The task: among 12 crystals of space group P6_3mc, find one with an elastic constant C13 of 19.14 GPa, within 3.00 GPa. Each candidate is calculated in turn with SevenNet-l3i5+D3(BJ) in SevenNet 0.13.0. From earlier calculations, we already have the mean nearest-neighbour distance for each candidate:

```
candidate,mean nearest-neighbour distance (Å)
Ga2InAs3,2.502
GaInSe2,2.561
GaInS2,2.435
TiSiC2,1.929
ZnHgSe2,2.519
Ga2InN3,1.980
CdS,2.540
In2TeSe,2.761
MgHgSe2,2.606
ZnS,2.330
HgCdSe2,2.663
HgS,2.567
```

We can use a trend here. Earlier results for crystals of space group P6_3mc show that the elastic constant C13 is mostly lower where the mean nearest-neighbour distance is larger. This points to the next candidate.

1. First up: CdS, with an elastic constant C13 of 45.42 GPa.
2. Above target, so the search turns to a larger mean nearest-neighbour distance. In2TeSe has 2.761 Å and gives 17.51 GPa.

Close enough. This is the crystal with a result near 19.14 GPa, and no more candidates are needed.